I have 9 crystals of space group P3m1 to choose from, and I want one with a Debye temperature of 171 K within 20 K. I compute the Debye temperature for one candidate at a time, with MACE-MPA-0 in MACE.

The candidates are listed below with their known values of mean atomic mass.

```
candidate    mean atomic mass (u)
Al2InN3                        35
Hg2TeSe                       152
TaCrWC                        107
ZrFe6Si3Ge3                    56
GaAl3As4                       56
In3CoCu                        93
Ti3Al2MoN2                     40
MgCdHg8Se10                   127
TaNb5N6                        61
```

Among crystals of space group P3m1, earlier results show that a higher mean atomic mass mostly goes with a lower Debye temperature. I let this guide which candidate to try.

Starting with ZrFe6Si3Ge3, I get 502 K for the Debye temperature.

Above target, so the next candidate is MgCdHg8Se10, with a higher mean atomic mass of 127 u. It gives 147 K.

Since the result is too low, I moved to TaCrWC, whose mean atomic mass is lower at 107 u. The result is 323 K.

None of my three runs produced the crystal I was after. The results and the search rule place its mean atomic mass between 107 u and 127 u, and no untried candidate on my list has a value there. The closest was MgCdHg8Se10, with 147 K.